## Finding the biaxial strain in its plane that gives Cr2I2Br3Cl (single layer) the wanted mean nearest-neighbour distance

Calculations with MACE-MPA-0+D3(BJ) in MACE 0.3.16 were used to determine the biaxial strain in its plane for which Cr2I2Br3Cl (single layer) reaches a mean nearest-neighbour distance of 2.516 Å, within 0.001 Å. The available runs are restricted to -0.5, 0, +0.5 and +1 %, and intermediate settings were not computed.

Starting at 0 %, we obtain 2.513 Å. It is known that stretching a crystal usually moves its atoms apart. As the value so far is too low, the search turned to +1 %, where the result was 2.520 Å. By a linear estimate from the last two results the target lies near +0.43 %, so the next run was at +0.5 %, the closest available, giving 2.516 Å. The result falls within the tolerance, so no further runs are needed. In total the search took three runs.

All of these runs are collected in the following table in the order in which they were carried out.

```
strain (%)  mean nearest-neighbour distance (Å)
0                                         2.513
1                                         2.520
0.5                                       2.516
```